### How the pressure controls the Fermi velocity of Ta (bcc)

We want to know the pressure for which the Fermi velocity of Ta (bcc) comes to 5.867 ×10⁵ m/s within 0.008 ×10⁵ m/s. Calculations with revPBE, carried out in GPAW, will tell us. You are limited to the settings 0, 1.5, 3 and 4.5 GPa, and no runs can be made at values in between.

The first calculation, at 0 GPa, yields 5.758 ×10⁵ m/s. Run one took an extreme setting and fell short. Settings on one side are all that is left. Trying 1.5 GPa gives 5.811 ×10⁵ m/s.

A straight line through the last two runs reaches the target at about 3.1 GPa. The nearest available setting is 3 GPa, and it gives 5.863 ×10⁵ m/s. That is close enough to the target of 5.867 ×10⁵ m/s, and the search stops after three runs.